Among 10 crystals of space group P4/mmm that contain nitrogen, one with a density of 13.2 g/cm³, within 0.4 g/cm³, is sought. Candidates are calculated one at a time with r2SCAN in VASP. Already known for all candidates is the mean atomic mass:

```
candidate  mean atomic mass (u)
TaWN2                        98
ZrMoCN                       53
TaCrN2                       65
Ca2MgAsN                     39
Y3InP2N2                     59
Hf2CN                        96
LuY2AlN                      79
KWN2F                        54
Na4OsSN2                     43
Hf3CrN4                      80
```

Among crystals of space group P4/mmm that contain nitrogen, those with a higher mean atomic mass have mostly had a higher density in earlier results, and the choice of candidates follows this. KWN2F comes first and gives 6.8 g/cm³. To bring the value up, Hf3CrN4 with a higher mean atomic mass (80 u) is calculated next: 12.1 g/cm³. This is too low, so a crystal with a higher mean atomic mass comes next: Hf2CN, with 96 u. It gives 13.3 g/cm³. With the result inside the tolerance of the target, this crystal is the one sought. The search took three runs.